Calculations with LDA in Quantum ESPRESSO 7.5 were used to determine at which biaxial strain in the (110) plane the in-plane stress of Pb2SeS (P4/mmm) comes to −2.09 GPa, within 0.40 GPa. Runs are available at -2.4, -1.2, +1.2 and +2.4 % and at no other settings, which means the setting in question can only be one of these.

Starting at +1.2 %, the calculation gives 1.86 GPa. It is known that more stretching needs more tensile stress. With the current value too high, this pointed the search toward −2.4 %, and the run there gave −4.81 GPa.

A linear estimate from the last two results places the target near −0.9 %. The closest setting available is −1.2 %, where the value is −2.23 GPa. The result is within the tolerance of the target, which concludes the search.